This entry looks for the share of Cd replaced by Zn at which Cd3Br4F2 (I4/mmm) has a formation energy of −1.410 eV/atom, within 0.005 eV/atom. The runs use LDA in CP2K. The choice of setting is limited to 0, 33.3, 66.7 and 100 %.

First run: −1.321 eV/atom at 0 %.

The search began at the end of the range. That first value was too high. So the remaining settings all lie on one side. Next comes 33.3 %, which gives −1.324 eV/atom.

Still short of the target, though the last step helped. The search goes on to 100 %. There the value is −1.426 eV/atom.

The target is bracketed by 33.3 % and 100 %. A run at 66.7 %, inside that range, gives −1.413 eV/atom.

This lies close enough to the target of −1.410 eV/atom. The search stops after four runs.

By interpolation, exactly −1.410 eV/atom corresponds to about 65.6 %.